We look for a crystal with a band gap of 0.923 eV within 0.040 eV among 14 films that contain indium. Each candidate gets its own PBEsol calculation in GPAW. Earlier calculations supply the mean nearest-neighbour distance for all candidates. We list them in the table below.

```
candidate        crystal structure                     film  mean nearest-neighbour distance (Å)
Lu2InPd2(100)               P4/mbm                    7.6 Å                                 2.79
InAlN2(010)                 Pmc2_1                   11.5 Å                                 1.94
AlInSbAs(11-20)                R3m                    8.7 Å                                 2.54
InSb(110)              zinc blende                    9.2 Å                                 2.80
InAgSe2(110)                 I-42d                   10.7 Å                                 2.56
AlInAs2(11-20)                P3m1                   12.4 Å                                 2.49
In3As2P(100)                 I-4m2                    4.3 Å                                 2.54
In2CS(11-20)                  P3m1                    5.7 Å                                 2.24
InTe(110)                rock salt                   13.1 Å                                 3.00
AlInBAs3(100)                 Imm2                    3.8 Å                                 2.26
InN(11-20)                wurtzite                    3.5 Å                                 2.05
Al6In(100)                    C2/m                    4.7 Å                                 2.77
Al5InP6(010)                    Cm                   17.6 Å                                 2.37
In2GePbTe4(110)                  –  13 Å, Ge at the surface                                 2.94
```

For films that contain indium, earlier results link a larger mean nearest-neighbour distance mostly to a smaller band gap. We pick candidates with this in mind. Al5InP6(010) comes first. Its band gap is 1.052 eV. We need a larger mean nearest-neighbour distance and take AlInAs2(11-20), with 2.49 Å. It returns 1.063 eV. This result for AlInAs2(11-20) departs from the target despite its mean nearest-neighbour distance, so the rule of thumb has limits. The search goes on. Since the value is too high, we choose InAgSe2(110), with a larger mean nearest-neighbour distance of 2.56 Å, and obtain 0.936 eV. That matches the target 0.923 eV within the tolerance, and the search stops at this crystal after three runs.